### How the pressure sets the volume per atom of Zn3SeS2 (P6_3mc)

We want to find the pressure at which the volume per atom of Zn3SeS2 (P6_3mc) reaches 18.9 Å³, within 0.1 Å³. To answer this, we run PBEsol calculations in VASP 6.6.1. Keep in mind that runs are possible at 0, 2, 4, 6 and 8 GPa and at no other settings.

The first run, at 8 GPa, gives 18.5 Å³. The result is too low. Physics helps with the next choice here: pressure lowers the volume per atom. Following this, we move to 6 GPa, which gives 18.9 Å³. With this, the target of 18.9 Å³ is met within the tolerance, and we stop.